Picking one of the crystals of space group R-3m that contain chlorine by its minimum direct gap

Goal: a minimum direct gap of 3.817 eV, within 0.060 eV, among 9 crystals of space group R-3m that contain chlorine. Method: LDA in FLEUR MaX-R8.1, applied to one candidate after another. The crystal structures were relaxed beforehand with PBEsol. For each candidate, the mean atomic mass is already known:

```
candidate  mean atomic mass (u)
Ca2NCl                    32.40
BaCdCl2F2                 59.77
Li2HCl                    12.58
LiInCl4                   43.93
Sr2NCl                    56.17
BaZnCl2F2                 51.93
Ba2NCl                    81.03
BaHgCl2F2                 74.47
Tl2BrCl                  131.03
```

We know something from earlier results. In crystals of space group R-3m that contain chlorine, the minimum direct gap is mostly smaller when the mean atomic mass is higher. The search uses this.

First candidate: Ca2NCl, with a minimum direct gap of 2.186 eV. The result is too low. Li2HCl has a lower mean atomic mass, namely 12.58 u. It comes out at 3.789 eV. This is the crystal we wanted. No further candidates are needed.